Using SCAN in VASP, we calculate the band gap of 12 crystals with the wurtzite structure one by one until one reaches 2.80 eV, within 0.20 eV. Before these calculations, the structures had been relaxed with another method, PBE. For all candidates the mean atomic mass is known beforehand. The table below gives it.

```
candidate	mean atomic mass (u)
SnC	65.4
CdS	72.2
BN	12.4
InP	72.9
GaN	41.9
AgTe	117.7
SiGe	50.4
AlN	20.5
InN	64.4
SiSn	73.4
InSb	118.3
ZnO	40.7
```

Within crystals with the wurtzite structure, the band gap has mostly been smaller where the mean atomic mass is higher, according to earlier results. This rule, limited to crystals with the wurtzite structure, steers the choice of candidates.

1. The first candidate is InN, with a band gap of 0.00 eV.
2. The value is too low. A lower mean atomic mass should help, so BN (12.4 u) is next. Its result is 5.72 eV.
3. Joining the last two results by a straight line, the target falls at a mean atomic mass of roughly 38.9 u. Among those left, ZnO with 40.7 u is nearest, and its result is 1.08 eV.
4. A linear estimate from the last two results places the target near a mean atomic mass of 30.2 u. The closest remaining candidate is AlN, at 20.5 u. It gives 4.68 eV.

The search stops here without a result. Applied to the results so far, the rule used in this search narrows the mean atomic mass of the wanted crystal to the interval from 20.5 u to 40.7 u. No untried candidate lies in that interval. The closest computed value is 1.08 eV, which is that of ZnO.